Which strain along [001] under uniaxial stress gives Cs3Rb2I3Br2 (I4/mmm) a mean nearest-neighbour distance of 3.642 Å, to within 0.002 Å? PBE runs in SIESTA 5.4.2 settle this. The accessible settings are limited to 0, +0.8, +1.6 and +2.4 %.

At 0 % the first run gives 3.611 Å.

The result so far is too low. As stretching a crystal usually moves its atoms apart, the search moves to +1.6 %, which yields 3.641 Å.

That is within the tolerance. The search stops here, after two runs.